# WMoSe4 (Pmmn): finding the number of layers that gives the wanted band gap

At which number of layers does the band gap of WMoSe4 (Pmmn) come to 1.511 eV, within 0.030 eV? We run PBE+D3(BJ) calculations in GPAW to find out. At present the workflow accepts just the settings 1, 2, 3 and 5 layers.

The first result is 0.978 eV, at 3 layers. We are below the target, but one result cannot show the direction. A second run at 2 layers gives 1.148 eV. The direction is right and the step too small. We go on to 1 layer and get 1.513 eV. The value is close enough to 1.511 eV, so no further runs follow.